At which pressure does HfSiO4 (P-3m1) have a mean nearest-neighbour distance of 1.7386 Å, within 0.0005 Å? Calculations with PBEsol in CP2K 2026.2 provide the answer. We cannot choose the setting freely, because runs are possible only at 0, 0.5, 1 and 2 GPa.

The search begins at 0.5 GPa, where the value is 1.7371 Å.

Our current result is too low. We know from physics that pressure usually brings the atoms closer together. This points to 0 GPa as the next setting, and the calculation gives 1.7395 Å.

At this point the target of 1.7386 Å is bracketed by the neighbouring settings 0 GPa and 0.5 GPa, yet both results still miss the tolerance. The closest result belongs to 0 GPa, namely 1.7395 Å. If we join the two results by a straight line, it crosses the target at about 0.19 GPa.